## Strain along [100] under uniaxial stress needed for a chosen uniaxial stress in TiMoSi4 (F222)

Which strain along [100] under uniaxial stress brings the uniaxial stress of TiMoSi4 (F222) to 6.63 GPa? We accept results within 0.80 GPa. Each run is done with VASP 6.6.1 at the PBEsol level. Runs are only possible at -2, -1, +1 and +2 %.

Starting point: -1 %. This gives -4.04 GPa. The search stands at a value that is too low. It is known that more stretching needs more tensile stress. Following that, the next setting is +1 %. It gives 3.69 GPa. The last two runs suggest, by a straight line, a setting of about +1.8 %. The closest we can use is +2 %. It gives 7.13 GPa. This value is close enough to the target of 6.63 GPa. The search took three runs.